**Finding the biaxial strain in the (001) plane that gives TaAgO3 (cubic perovskite) a chosen density**

At which biaxial strain in the (001) plane does the density of TaAgO3 (cubic perovskite) reach 8.856 g/cm³, within 0.020 g/cm³? Calculations with CHGNet 0.3.0 in the chgnet package answer this. Only a discrete set of settings can be examined here, namely -3, -2, -1 and 0 %.

Starting at -3 %, we find 9.112 g/cm³. The value so far is too high. Since stretching a crystal usually lowers its density, the next setting lies on the side that corrects this, and it is -2 %. It gives 8.998 g/cm³. By a linear estimate from the two latest runs the target lies at about -0.8 %, so the next run is made at -1 %, the nearest setting available. It gives 8.865 g/cm³. The result meets the target of 8.856 g/cm³ within the tolerance, which ends the search after three runs.